The aim is to find the biaxial strain in the (0001) plane that brings the minimum direct gap of In8TeSe6S (R3m) to 1.516 eV within 0.030 eV, using HSE06@PBE calculations performed in GPAW 26.7.0. Geometries were taken from a prior relaxation with PBE+D3(BJ). The available runs are restricted to the settings -3, -2, -1 and 0 %.

The initial run is made at 0 % and gives 0.903 eV. Because the initial run was made at the extreme setting and its value was too low, the search could continue in one direction only. At -1 % the value is 1.109 eV.

A straight line through the last two runs reaches the target at about -3.0 %. The nearest available setting is -3 %, which gives 1.500 eV. With this result the target of 1.516 eV is met within the tolerance, and the search ends.